The aim is to find, among 14 crystals that contain niobium, one whose density of states near the Fermi level is 0.122 states/eV per atom to within 0.030 states/eV per atom. Each candidate is calculated in turn with PBE, using VASP 6.6.1. The table below lists the volume per atom for each candidate, taken from earlier calculations.

| candidate | structure | volume per atom (Å³) |
|---|---|---|
| ZrTiNbN3 | Imm2 | 10.877 |
| NbSiC2 | P-4m2 | 12.483 |
| NbMnBi2 | P-3m1 | 23.749 |
| Sr2NbFeO6 | P4/mmm | 12.791 |
| NbAlCo2 | P4/mmm | 12.848 |
| Ti2NbVSi4 | Pmm2 | 14.624 |
| NbVO4 | Cmmm | 11.153 |
| NbW2CN2 | Pm | 11.300 |
| NbVN2 | Pmm2 | 9.832 |
| ZrNb2MoN4 | Cm | 11.057 |
| NbAu | P4/mmm | 18.019 |
| HfTaNb2C4 | Cmmm | 11.534 |
| NbMnAs2 | P-3m1 | 16.931 |
| NbCoRu2 | P4/mmm | 13.869 |

To pick the next candidate, it helps that in earlier results for crystals that contain niobium, those with a larger volume per atom mostly had a higher density of states near the Fermi level. First up is ZrNb2MoN4, with a density of states near the Fermi level of 0.322 states/eV per atom. The result is too high, so the next volume per atom should be smaller. NbVN2 has 9.832 Å³. It gives 0.137 states/eV per atom. This crystal meets the requirement, which finishes the search after two runs.